Looking among 11 crystals of space group P4/mmm for a transverse speed of sound of 6.021 km/s within 0.080 km/s. Transverse speed of sound is calculated for one candidate at a time, with PET-OMat-S in UPET.

Mean atomic mass is known for all candidates and listed here:

```json
[
  {"candidate": "Al6CoNi4Pt", "mean atomic mass (u)": 54.22},
  {"candidate": "K3TaBi2O9", "mean atomic mass (u)": 57.35},
  {"candidate": "NbMo2", "mean atomic mass (u)": 94.94},
  {"candidate": "Sc3AlCu2", "mean atomic mass (u)": 48.16},
  {"candidate": "Ti3AlRu2", "mean atomic mass (u)": 62.12},
  {"candidate": "TiVC2", "mean atomic mass (u)": 30.71},
  {"candidate": "La2ZnAg", "mean atomic mass (u)": 112.77},
  {"candidate": "LaVN2", "mean atomic mass (u)": 54.47},
  {"candidate": "TiCoF6", "mean atomic mass (u)": 27.60},
  {"candidate": "K2OsMoO6", "mean atomic mass (u)": 46.04},
  {"candidate": "Li2MgBi", "mean atomic mass (u)": 61.79}
]
```

For crystals of space group P4/mmm, earlier results link a higher mean atomic mass mostly to a lower transverse speed of sound, which guides the next choice. Al6CoNi4Pt first: 3.037 km/s. The result is too low, so TiVC2 follows, its mean atomic mass lower at 30.71 u. Result 6.028 km/s. This crystal meets the target of 6.021 km/s within tolerance. Search ends.